At which strain along [001] under uniaxial stress does the band gap of AlInP2 (P-4m2) come to 1.46 eV, within 0.01 eV? Runs with LDA in PySCF were made to find out. These calculations used structures relaxed previously with PBEsol. No runs were possible between or beyond the listed settings, which were 0, +0.8, +1.6 and +2.4 %.

At 0 %, the first run gave 1.52 eV.

With the first run already at the end of the available settings and its result too high, only one side was left to search. The run at +1.6 % followed and gave 1.46 eV. This was close enough to 1.46 eV, and the search was closed after two runs.